## Which of the crystals of four elements has the wanted maximum zone-centre phonon frequency without LO shift

The question is which of 13 crystals of four elements has a maximum zone-centre phonon frequency without LO shift of 856.44 cm⁻¹, within 30.00 cm⁻¹. The maximum zone-centre phonon frequency without LO shift is calculated with SevenNet-l3i5 in SevenNet, one candidate at a time.

The table below lists the mean nearest-neighbour distance for each candidate, taken from earlier calculations.

| candidate | structure | mean nearest-neighbour distance (Å) |
|---|---|---|
| InCoAu2Sn | P3m1 | 2.746 |
| Ba2GaSbO6 | P4/mmm | 2.170 |
| K6TaNbO16 | C2 | 1.861 |
| TiPbSeO2 | P4mm | 2.184 |
| TaPb2BiO6 | Fm-3m | 2.233 |
| Zr2Pb2Se5S | Amm2 | 2.680 |
| Ni7PdPtRu3 | Pmmm | 2.539 |
| Bi2SeCl2O | P-4m2 | 2.858 |
| Sr3Zr2PbO9 | P4/mmm | 2.277 |
| Zr2HfNbSe8 | Pmm2 | 2.681 |
| Si3GeSn2P8 | Pm | 2.306 |
| HfTiCr2N2 | Pm | 2.018 |
| Sc4PClO4 | C2/m | 2.157 |

Earlier results for crystals of four elements point to a tendency for the maximum zone-centre phonon frequency without LO shift to be lower when the mean nearest-neighbour distance is larger, and the search makes use of this.

The search opens with TiPbSeO2, for which the result is 419.33 cm⁻¹. That is too low, so a crystal with a smaller mean nearest-neighbour distance is chosen next: HfTiCr2N2, whose mean nearest-neighbour distance is 2.018 Å. It gives 517.35 cm⁻¹. As the result is too low, the search moves to a smaller mean nearest-neighbour distance and takes K6TaNbO16 (1.861 Å), which comes out at 940.38 cm⁻¹. The search ends here without a match. Taken together, the results so far and the rule that guided the search place the mean nearest-neighbour distance of the wanted crystal between 1.861 Å and 2.018 Å, yet none of the untried candidates falls in that range. The closest value found was that of K6TaNbO16, at 940.38 cm⁻¹.